### Finding a wanted ionisation energy among films that contain lead

Among 13 films that contain lead, we look for an ionisation energy of 7.306 eV, give or take 0.040 eV. The candidates are calculated one after another using HSE06@PBE in GPAW. The crystal structures were relaxed beforehand with r2SCAN. From earlier calculations we already know the band gap of each candidate:

```
candidate,crystal structure,film,band gap (eV)
MgPbS2(010),Pmmn,17.1 Å,2.08
Pb7SeS6(100),C2/m,8.6 Å,1.17
CdPbTeS(11-20),R3m,4.2 Å,2.38
PbTe(001),rock salt,9.7 Å,1.23
PbSe(001),rock salt,9.2 Å,1.24
MgPb2Te2Se(110),I4mm,6.3 Å,1.11
SnPb2Te2Se(11-20),P-3m1,8.9 Å,1.17
Pb3TeSe2(001),Immm,19.8 Å,0.64
Pb3Se2S(11-20),P-3m1,8.5 Å,1.75
ZnPbSeS(10-10),P6_3mc,10.2 Å,1.88
PbF2(001),Pnma,15.3 Å,5.62
HgPbS2(11-20),R3m,6.1 Å,2.12
CdPbSe2(10-10),P6_3mc,3.7 Å,1.88
```

For films that contain lead, earlier results suggest a simple guide: a larger band gap usually comes with a higher ionisation energy.

1. We start with HgPbS2(11-20), whose ionisation energy comes out as 5.880 eV.
2. That is too low, so the next candidate should have a larger band gap: PbF2(001), with 5.62 eV. It gives 7.301 eV.

That lies close enough to 7.306 eV, so this is the crystal the search was meant to find.